### A crystal with a set minimum direct gap among crystals that contain selenium

The task is to find a crystal with a minimum direct gap of 4.109 eV, within 0.050 eV, among 12 crystals that contain selenium. Calculations run one by one with PBEsol+D3(BJ) in GPAW 26.7.0. Relaxation of the structures preceded these runs and used r2SCAN+D3(BJ). Known mean atomic mass of each candidate:

| candidate | structure | mean atomic mass (u) |
|---|---|---|
| Ga3In5Se8 | P3m1 | 88.44 |
| BiSbTe2Se | Cm | 132.98 |
| GaSe | C2/m | 74.35 |
| Ga3InSe4 | P2_1/m | 79.98 |
| GeAsSe | Pnna | 75.51 |
| BeSe | wurtzite | 43.99 |
| Ga8Te2Se3S3 | Cm | 71.63 |
| GaSe | R3m | 74.35 |
| In2SeS | Pm | 85.17 |
| Bi2Se3 | R-3m | 130.97 |
| Bi5AsTe5Se4 | P3m1 | 138.25 |
| Al8Te2Se3S3 | Cm | 50.26 |

Earlier results for crystals that contain selenium show a trend. Those with a higher mean atomic mass mostly have a smaller minimum direct gap. This guides the choice of the next candidate.

Candidate 1 is GaSe (R3m). The calculated minimum direct gap is 0.872 eV. Too low. So the next pick has a lower mean atomic mass. BeSe, with 43.99 u, gives 4.129 eV. This crystal fits. The search is complete after two runs.